Which of the crystals that contain beryllium comes closest to the wanted refractive index

Which of 14 crystals that contain beryllium has a refractive index of 1.61, within 0.05? The refractive index is calculated with PBEsol in Quantum ESPRESSO 7.5, one candidate at a time.

The band gap of each candidate is known from earlier calculations and is listed below.

\begin{tabular}{lrr}
\hline
candidate & structure & band gap (eV) \\
\hline
Be4SeS3 & P-43m & 2.4 \\
BeSe & zinc blende & 2.5 \\
BeO & wurtzite & 7.5 \\
BeF2 & rutile & 9.0 \\
Be4Te3Se & P-43m & 1.8 \\
BeF2 & fluorite & 6.3 \\
Be2SeS & P-4m2 & 2.3 \\
Zn2Be3CdTe3Se3 & P31m & 1.3 \\
BeS & wurtzite & 3.4 \\
BeS & zinc blende & 2.9 \\
Be3CdF8 & C2/m & 5.2 \\
ZnBeS2 & P-4m2 & 2.9 \\
CsNaBeF4 & P6\_3 & 6.4 \\
ZnBeTe2 & P3m1 & 1.6 \\
\hline
\end{tabular}

In earlier results for crystals that contain beryllium, the band gap and the refractive index mostly move in opposite directions: a larger band gap comes with a lower refractive index. The search uses this. Be2SeS is calculated first and gives a refractive index of 2.40. To bring the value down, a candidate with a larger band gap is taken: BeF2 (fluorite), at 6.3 eV. The result is 1.60. This crystal fulfils the condition. The search ends after two runs.